A density of 5.73 g/cm³ is wanted, within 0.20 g/cm³. The candidates are 9 crystals with the cubic Laves structure. Each is calculated in turn, with PBE in VASP 6.6.1. The table below gives the known mean atomic mass of every candidate.

| candidate | mean atomic mass (u) |
|---|---|
| Cr2Ni | 54.23 |
| YPt2 | 159.69 |
| Cd2S | 85.63 |
| Li2Y | 34.26 |
| LuY2 | 117.59 |
| Ca2I | 69.02 |
| Dy2H | 108.67 |
| V2F | 40.29 |
| TlSi2 | 86.85 |

Among crystals with the cubic Laves structure, a higher mean atomic mass has mostly been found together with a higher density. The choice of candidates is guided by this. The first choice is V2F, with a result of 4.71 g/cm³. The result is too low. A higher mean atomic mass is therefore sought. Ca2I is chosen (69.02 u), and it gives 2.70 g/cm³. The result for Ca2I does not follow the rule of thumb. It is further from the target. More than the mean atomic mass must matter. The search continues. Since the result is below the target, the next candidate was Dy2H, with a higher mean atomic mass of 108.67 u. This gave 5.72 g/cm³. This is the crystal that was looked for, and the search ends.